Which of 11 crystals that contain cobalt has a density of 10.683 g/cm³, to within 0.200 g/cm³? To answer this, the density is calculated for individual candidates in turn, using PBEsol in VASP.

Known values of the mean atomic mass for the candidates are as follows.

\begin{tabular}{lrr}
\hline
candidate & structure & mean atomic mass (u) \\
\hline
Mn2CoCuSb2 & P-4m2 & 79 \\
Cd2Co3O5 & I-4m2 & 48 \\
NbCoAgRh & Pmmm & 91 \\
Al4Co2NiAg & Pmmm & 49 \\
Al3CoNi4Si2 & Amm2 & 43 \\
Ta3AlCo6Ir2 & Cm & 109 \\
CoAs2 & Pnnm & 70 \\
LaCo3Si2 & P6/mmm & 62 \\
Al2CoOs & P4/mmm & 76 \\
Lu2CoRuC2 & Pmmm & 89 \\
Fe2CoPd & Pmma & 69 \\
\hline
\end{tabular}

For crystals that contain cobalt, earlier results indicate that the density is mostly higher where the mean atomic mass is higher. This trend is used to select the next candidate. A first calculation, for Mn2CoCuSb2, gives 7.855 g/cm³. With the result too low, a candidate with a higher mean atomic mass is selected, namely NbCoAgRh at 91 u. It yields 10.685 g/cm³. This crystal matches the target of 10.683 g/cm³ within the tolerance. The search ends after two runs.